Among 15 crystals that contain hafnium, one with a mean nearest-neighbour distance of 2.6198 Å is sought, within 0.0300 Å. The mean nearest-neighbour distance comes from MACE-MPA-0 runs in MACE, one candidate after the other. The table lists the known mean atomic mass for each candidate.

| candidate | structure | mean atomic mass (u) |
|---|---|---|
| Hf2SnPb3O9 | P3m1 | 82.8 |
| HfNbN2 | Imma | 74.9 |
| HfGe2SnO8 | P2/m | 47.5 |
| HfSnO4 | R-3m | 60.2 |
| Zr2HfW3N6 | P3 | 83.0 |
| CsCaHfNbO6 | F-43m | 54.0 |
| HfNbO4 | Pmmn | 55.9 |
| HfTiO4 | C2 | 48.4 |
| ZrHf2WN4 | P3m1 | 86.0 |
| Ba3Sc2HfO9 | P-3m1 | 55.0 |
| Hf2NiRu | P4/mmm | 129.2 |
| Hf2InC | P6_3/mmc | 121.0 |
| Sr2HfRuO6 | P4/mmm | 55.1 |
| Zr2HfSiO8 | Amm2 | 43.1 |
| Zr5HfN6 | C2/m | 59.9 |

Among crystals that contain hafnium, a higher mean atomic mass has mostly gone with a larger mean nearest-neighbour distance in earlier results. The choice follows this trend.

The search starts with Zr2HfW3N6, which gives 2.1184 Å. Since the value is too low, Hf2NiRu is tried next for its higher mean atomic mass of 129.2 u. It gives 2.7778 Å. A straight line through the last two results puts the target at a mean atomic mass of about 118.1 u. Hf2InC comes nearest among those left, at 121.0 u, and gives 2.4922 Å. After three runs, no match has been found. The results and the guiding rule place the mean atomic mass of the wanted crystal between 121.0 u and 129.2 u, but no untried candidate lies in that interval. The nearest value came from Hf2InC: 2.4922 Å.